Calculations with MACE-MPA-0 in MACE are used to find the share of In replaced by Ga at which the lattice parameter c of ScInN2 (P3m1) comes to 5.44 Å, allowing a deviation of 0.01 Å. It should be understood that results can be obtained solely at 0, 33.3, 66.7 and 100 %.

The initial run is made at 66.7 %. It gives 5.36 Å. This is too low. Since a single run does not show in which direction to proceed, a second run is made at 0 %. It gives 5.56 Å. A straight line through the last two runs reaches the target at about 40 %. The nearest available setting is 33.3 %, which gives 5.44 Å. This result agrees with the target of 5.44 Å within the tolerance, and the search ends after three runs.

For reference, every run is collected below in the order of execution.

| share replaced (%) | c (Å) |
|---|---|
| 66.7 | 5.36 |
| 0 | 5.56 |
| 33.3 | 5.44 |